Search for a specified Young's modulus in crystals of space group R3m that contain antimony

Which of 11 crystals of space group R3m that contain antimony has a Young's modulus of 28 GPa, within 2 GPa? We answer this by calculating the Young's modulus of one candidate after another with SevenNet-0 in SevenNet. For each candidate, the formation energy from earlier calculations is given below.

| candidate | formation energy (eV/atom) |
|---|---|
| BaZrNi2Sb2 | -0.71 |
| MgZrNi2Sb2 | -0.59 |
| Al5SbP2N2 | -0.49 |
| AlInBiSb | -0.03 |
| Al5SbAs2P2 | -0.46 |
| Al4SbAs2P | -0.42 |
| In7Cu4Sb | 0.00 |
| Ga2In3Sb2As3 | -0.19 |
| Ga7Sb2P5 | -0.30 |
| GaAlSb2 | -0.17 |
| GaIn6Sb7 | -0.11 |

For crystals of space group R3m that contain antimony, earlier results indicate that the Young's modulus is mostly lower where the formation energy is higher. This trend guides the search. Ga7Sb2P5 is calculated first and gives a Young's modulus of 62 GPa. To lower the result, we select AlInBiSb, with a higher formation energy of -0.03 eV/atom. Its value is 31 GPa. A straight line through the two most recent results meets the target at a formation energy near 0.00 eV/atom. The nearest remaining candidate, In7Cu4Sb with 0.00 eV/atom, gives 29 GPa. With a result matching 28 GPa, this crystal is the one sought, identified after three runs.